### Films with (110) faces: selection by surface energy

This search covers 8 films with (110) faces. The target is a surface energy of 2.2 J/m², within 0.1 J/m², calculated with PET-MAD-S 1.6+D3(BJ) in UPET for one candidate at a time. Earlier calculations give the mean nearest-neighbour distance of each candidate, listed below.

```
candidate     crystal structure    film  mean nearest-neighbour distance (Å)
YScInN3(110)               I4mm   7.1 Å                               2.2482
CdS(110)            zinc blende  16.8 Å                               2.4974
InCuSe2(110)              I-42d   8.3 Å                               2.4114
ZnTe(110)           zinc blende  19.7 Å                               2.6094
SrCa2F6(110)               Immm   9.8 Å                               2.3600
NbNO(110)                I4_1md   5.6 Å                               1.8800
SrB6(110)                 Pm-3m  11.8 Å                               1.8611
AlAgTe2(110)              I-42d   6.6 Å                               2.6113
```

For films with (110) faces, previous results indicate that the surface energy is mostly lower where the mean nearest-neighbour distance is larger. Candidates are chosen accordingly. The calculation for InCuSe2(110), the first candidate, gives a surface energy of 0.6 J/m². The value lies below the target. The next candidate has a smaller mean nearest-neighbour distance: NbNO(110), at 1.8800 Å, which gives 1.6 J/m². The result falls short of the target, so the search turns to a smaller mean nearest-neighbour distance. With SrB6(110), whose mean nearest-neighbour distance is 1.8611 Å, the value is 3.5 J/m². The search ends here without a match. On the results so far and the rule guiding the search, the sought crystal should have a mean nearest-neighbour distance between 1.8611 Å and 1.8800 Å, but none of the untried candidates falls in that range. The nearest result was that of NbNO(110), at 1.6 J/m².